We looked for the biaxial strain in the (0001) plane at which Ga2In2Se3S (P3m1) has a strain normal to the plane of −0.69 %, to within 0.10 %, using PBE+D3(BJ) in VASP 6.6.1. Calculations could be set up at -2.4, -1.2, +1.2 and +2.4 % and at no other settings.

A first run was made at −1.2 % and gave 0.73 %. Because a crystal that is stretched in a plane usually gets thinner across it and the last result was too high, the next setting followed directly: +1.2 %. Its run gave −0.72 %. That result met the target of −0.69 %, and no further runs were made. Exactly −0.69 % would lie at about +1.15 %, interpolated between the runs.